Which biaxial strain in the (0001) plane gives Si7Ge (R3m) the mean nearest-neighbour distance we want

Goal: find the biaxial strain in the (0001) plane at which the mean nearest-neighbour distance of Si7Ge (R3m) is 2.340 Å, give or take 0.001 Å. The calculations are done with Tersoff in LAMMPS. Runs can only be done at the following settings: -1.6, -0.8, 0, +0.8 and +1.6 %.

The first run, at 0 %, gives 2.357 Å.

Running -0.8 % next gives 2.350 Å. The choice of side comes from the fact that stretching a crystal usually moves its atoms apart, and the value before it was too high.

From a straight line through the last two points, the target should be at roughly -1.94 %. At -1.6 %, the nearest setting, we get 2.340 Å.

This is close enough to the target of 2.340 Å, which ends the search after three runs.